**Search over pressure for a chosen lattice parameter a of Rb2S (antifluorite)**

The task is to find the pressure at which Rb2S (antifluorite) has a lattice parameter a of 7.6677 Å, to within 0.0300 Å. I use PBEsol in Quantum ESPRESSO for the runs. The available settings are 0, 2, 4, 6 and 8 GPa. I cannot run the calculation at any other value.

At 6 GPa, the first calculation yields 7.1476 Å. At this point the result was too low. It is known that pressure usually shortens the lattice parameters, so the next run used 4 GPa and gave 7.2756 Å. From the last two runs, a linear estimate gives roughly −2.1 GPa. I use 0 GPa, as close as the settings allow, and get 7.6715 Å. The value is within the tolerance, which completes the search in three runs.

All runs described so far are summarized below, listed in the order they were made.

```
pressure (GPa)	a (Å)
6	7.1476
4	7.2756
0	7.6715
```